Which of 11 films with (11-20) faces reaches an electron affinity of 3.0 eV, within 0.1 eV? We answer by computing candidates in turn with r2SCAN in the unnamed code. Previous calculations provide the band gap for all candidates. The table below collects them.

| candidate | crystal structure | film | band gap (eV) |
|---|---|---|---|
| MgZnSe2(11-20) | P3m1 | 6.2 Å | 3.05 |
| Si(11-20) | P6_3/mmc | 3.8 Å, H-capped | 3.40 |
| Cd5SeS4(11-20) | R3m | 6.2 Å | 2.09 |
| Zn2SeS(11-20) | P3m1 | 3.9 Å | 3.43 |
| SrCaCu2P2(11-20) | P-3m1 | 6.0 Å | 0.71 |
| MgAlInO4(11-20) | R3m | 8.3 Å | 2.43 |
| Zn3Hg2S5(11-20) | R3m | 7.8 Å | 1.82 |
| AlInCu2O4(11-20) | P-3m1 | 6.2 Å | 0.72 |
| ScInS2(11-20) | P6_3/mmc | 9.2 Å | 1.30 |
| Zn4SeS3(11-20) | P3m1 | 7.7 Å | 3.06 |
| CoAgO2(11-20) | R-3m | 5.7 Å | 0.57 |

Earlier results for films with (11-20) faces show that a larger band gap mostly goes with a smaller electron affinity. This trend guides the choice of candidates.

1. Our first candidate, SrCaCu2P2(11-20), yields 3.2 eV.
2. This exceeds the target. The next candidate has a larger band gap. We choose ScInS2(11-20), with 1.30 eV, which yields 3.0 eV.

The target, 3.0 eV, is thus met by this crystal. In total the search took two runs.